Selecting among crystals of four elements by formation energy

Task: find which of 12 crystals of four elements has a formation energy of -0.8421 eV/atom, within 0.1000 eV/atom. Formation energy is calculated one candidate at a time with PBE in Quantum ESPRESSO.

Candidates and their mean atomic mass, known beforehand:

| candidate | mean atomic mass (u) |
|---|---|
| V2MnAuO7 (C2) | 42.34 |
| La2TiZnO6 (R-3) | 48.71 |
| Ca2MgZn2O5 (R3m) | 31.52 |
| VNiMo2Si2 (Pmma) | 59.62 |
| Al3SbAsP (P3m1) | 51.43 |
| Al2GaInN4 (P-42m) | 36.82 |
| YSc2In2N5 (Imm2) | 47.85 |
| FeRuSb2O6 (C2/m) | 49.64 |
| ZrTiNb2O8 (P-42m) | 37.74 |
| Cs2SnI3Cl3 (R3m) | 96.84 |
| TiAl2Co4W (P4/mmm) | 65.18 |
| Ca2TiMnO6 (P4/mmm) | 27.90 |

Earlier results for crystals of four elements show that those with a higher mean atomic mass mostly have a higher formation energy. This guides the choice of the next candidate.

The search starts with ZrTiNb2O8: formation energy is -2.7762 eV/atom.

The result is below target. Next is VNiMo2Si2, with a higher mean atomic mass of 59.62 u, giving -0.3492 eV/atom.

A straight line through the last two results puts the target at a mean atomic mass of about 55.18 u. Closest among those left is Al3SbAsP (51.43 u), which gives -0.3735 eV/atom.

To bring the value down, V2MnAuO7 (mean atomic mass 42.34 u, so lower) is tried: -1.7968 eV/atom.

Estimating linearly, the target corresponds to a mean atomic mass of about 48.44 u. La2TiZnO6, at 48.71 u, is run next and gives -2.9515 eV/atom.

La2TiZnO6 does not follow the rule of thumb. Its result moved away from the target, so mean atomic mass alone does not decide. FeRuSb2O6 follows, chosen for its higher mean atomic mass of 49.64 u. Result: -0.8368 eV/atom.

The result lies within the tolerance, so the search stops at this crystal.